Here we search among crystals. There are 13 sheets that contain hafnium to choose from. We want an in-plane Young's modulus of 128.86 N/m (within 4.00 N/m). Each calculation uses UPET with PET-OMat-S and covers one candidate.

The table below lists the mean nearest-neighbour distance for each candidate. These values come from earlier calculations.

| candidate | mean nearest-neighbour distance (Å) |
|---|---|
| HfSe2 | 2.686 |
| HfTiSe4 | 2.605 |
| HfTiS4 | 2.467 |
| HfS2 | 2.552 |
| Hf2BrN2Cl | 2.359 |
| HfSeS | 2.597 |
| HfSn3Se2S6 | 2.610 |
| HfTeSe | 2.752 |
| HfTiTe4 | 2.819 |
| HfSnSeS3 | 2.584 |
| ZrHfTa2Se8 | 2.630 |
| HfO2 | 2.105 |
| HfTe2 | 2.898 |

We can use a trend seen in sheets that contain hafnium. Those with a larger mean nearest-neighbour distance mostly have a lower in-plane Young's modulus. We start with HfTe2. The result is 39.16 N/m. Since the value is too low, a crystal with a smaller mean nearest-neighbour distance is chosen next. This is Hf2BrN2Cl, with 2.359 Å, and it gives 129.05 N/m. That is our crystal. In total we made two runs.